Na2HCl (R-3m): the biaxial strain in the (0001) plane is sought at which the volume per atom equals 17.7 Å³ within 0.1 Å³. Runs use PBE+D2 in ABINIT. Runs are available only at 0, +1, +2 and +3 %.

Run 1 at +2 % yields 18.1 Å³. Current result: too high. Because stretching a crystal usually gives it more volume, the search moves to +1 %. Result: 17.9 Å³. From a straight line through the two latest results, the target is expected near 0.0 %. At 0 %, the nearest setting available, the result is 17.6 Å³. The target was 17.7 Å³. This result is within tolerance, and the search stops here.

The following table lists each of the runs above in the order in which they were carried out.

```
strain (%)  volume per atom (Å³)
2                           18.1
1                           17.9
0                           17.6
```